Exercise: at which biaxial strain in the (001) plane does the density of Ca3BN3 (P4/mmm) reach 2.84 g/cm³, within 0.01 g/cm³? We answer this with calculations using MS2 in VASP 6.6.1. Only the following settings can be computed: -3.6, -2.4, -1.2 and 0 %.

At 0 %, the first calculation gives 2.79 g/cm³. We have a value that is too low. It is known that stretching a crystal usually lowers its density. This points to -1.2 % as the next setting. That run gives 2.84 g/cm³. This value is close enough to the target of 2.84 g/cm³. The search stops here.